A search is made among 13 crystals of space group P-43m for a volume per atom of 11.70 Å³, within 0.70 Å³. One candidate at a time is calculated, with LDA in the unnamed code. Each candidate's mean atomic mass is known from the start. The values are as follows.

\begin{tabular}{lr}
\hline
candidate & mean atomic mass (u) \\
\hline
Ti4Ge3C & 53 \\
AlB3P4 & 23 \\
FeCu3S4 & 47 \\
B4SbP3 & 32 \\
Ta4GeC3 & 104 \\
In4Sb3P & 107 \\
Ti3TaC4 & 47 \\
Al3BN4 & 18 \\
Ti3SiC4 & 27 \\
In4PN3 & 67 \\
In4SbP3 & 84 \\
AlIn3P4 & 62 \\
In4SbAs3 & 101 \\
\hline
\end{tabular}

Earlier results for crystals of space group P-43m show that those with a higher mean atomic mass mostly have a larger volume per atom. This was used to guide the choice.

In4Sb3P is calculated first. Its volume per atom comes out as 31.18 Å³.

Above target, so the next candidate has a lower mean atomic mass: Al3BN4 at 18 u, giving 9.01 Å³.

A straight line through the last two results puts the target at a mean atomic mass of about 29 u. Of those left, Ti3SiC4 comes nearest (27 u) and gives 11.96 Å³.

This crystal meets the target. The search was completed in three runs.